## Biaxial strain in the (001) plane as a control parameter for the volume per atom of Ba2CaAs2 (Cmc2_1)

The biaxial strain in the (001) plane at which the volume per atom of Ba2CaAs2 (Cmc2_1) reaches 35.361 Å³, within 0.050 Å³, was determined from PBEsol calculations performed with the unnamed plane-wave code. No runs are possible at settings other than 0, +1.2, +2.4 and +3.6 %.

The first calculation, performed at 0 %, yielded 34.640 Å³.

The value obtained so far was too low. Since stretching a crystal usually gives it more volume, the search moved to +2.4 %, which gave 35.335 Å³. This is within the tolerance, and the search was therefore ended.